The aim of this search is to find the strain along [110] under uniaxial stress at which the density of TiFeCoPt (P4mm) reaches 10.796 g/cm³, within 0.009 g/cm³. Each run is a PBE calculation in VASP 6.6.1. No run can be made at settings other than 0, +1, +2 and +3 %.

Starting at 0 %, the calculation returns 10.913 g/cm³. The next setting follows from the fact that stretching a crystal usually lowers its density. Since the value so far is too high, the run is made at +1 %, and the result is 10.856 g/cm³. A linear estimate from the last two results places the target near +2.1 %. The next run is therefore at +2 %, the closest setting available, and it gives 10.797 g/cm³. With this result inside the tolerance, the workflow stops, having used three runs in total.